The question is which thickness of a film with (11-20) faces gives MgZnO2 (P3m1) an electron affinity of 3.748 eV, to within 0.010 eV. I answered it with LDA calculations in SIESTA 5.4.2. Relaxation was done separately, with PBE. Runs are only available at 4.9, 6.6, 8.2 and 9.9 Å.

At 9.9 Å the result is 3.876 eV. The value from the first run, at the edge of the available settings, is too high. That leaves one direction only, and 6.6 Å gives 3.747 eV. That is within the tolerance, so the search stops here.